## Hf3N4 (I-43d): locating the share of Hf replaced by Zr that yields a chosen lattice parameter a

Using PET-OMat-S in UPET, runs on Hf3N4 (I-43d) are made at several values of share of Hf replaced by Zr until the lattice parameter a comes to 7.628 Å, within 0.003 Å. It should be recorded that runs were possible at 0, 16.7, 66.7, 83.3 and 100 % and at no other settings.

The first run, at 0 %, gave 7.574 Å. Because the first run was made at the extreme setting and its result was too low, the search can proceed in one direction only. The run at 16.7 % followed and gave 7.587 Å. According to a linear estimate based on the last two runs, the target lies at about 69 %. The nearest possible setting is 66.7 %, and it gave 7.623 Å. The change was in the right direction but insufficient, so the setting was moved further, to 100 %. It gave 7.649 Å. The target is enclosed by the runs at 66.7 % and 100 %. A run at 83.3 %, which lies between them, gave 7.636 Å. The target of 7.628 Å is bracketed by the results for 66.7 % and 83.3 %, which are neighbours among the available settings. Both miss the tolerance, so no setting is accepted. The result for 66.7 % is the closest, at 7.623 Å. By linear interpolation the target would be reached at about 73 %.